The search covers 13 crystals of space group P3m1 and looks for a mean nearest-neighbour distance of 1.9002 Å within 0.0300 Å. Each candidate is calculated in turn with WC in SIESTA 5.4.2. The mean atomic mass of each candidate is already known:

| candidate | mean atomic mass (u) |
|---|---|
| GePbC | 97 |
| Ga3AsN2 | 52 |
| MgSnN2 | 43 |
| MgHg2Se2S | 103 |
| ZnCdO2 | 52 |
| AlGa2N3 | 35 |
| MgZn2Se2S | 58 |
| MgCd2Se2S | 73 |
| GaAlSb2 | 85 |
| SiC | 20 |
| Al2GaSbP2 | 51 |
| HgPbS2 | 118 |
| Ti3GeO8 | 29 |

The choice is guided by earlier results for crystals of space group P3m1: a higher mean atomic mass there mostly comes with a larger mean nearest-neighbour distance.

The search starts with MgHg2Se2S, whose mean nearest-neighbour distance comes out as 2.7352 Å. This is too high, so the next candidate has a lower mean atomic mass: Ti3GeO8, with 29 u. It gives 1.7832 Å. The linear estimate from the last two results is a mean atomic mass of about 38 u. The closest candidate left is AlGa2N3, at 35 u, which gives 1.9265 Å. This crystal is the match, found after three runs.